## Finding the biaxial strain in the (0001) plane that gives Mg2Zn3Hg3S8 (P3m1) the wanted strain normal to the plane

For Mg2Zn3Hg3S8 (P3m1), we search for the biaxial strain in the (0001) plane that gives a strain normal to the plane of 1.4 %, with a tolerance of 0.2 %. The calculations use PBE in VASP. Runs can only be done at the following settings: -2, -1, +1 and +2 %.

Starting at +2 %, we obtain −1.5 %. A value that is too low has to be corrected, and because a crystal that is stretched in a plane usually gets thinner across it, the correction means going to −1 %. That run gives 0.8 %. From the last two runs, a linear estimate puts the target at roughly −1.8 %. We run at −2 %, as close as we can get, and obtain 1.5 %. The result lies within the tolerance, which completes the search.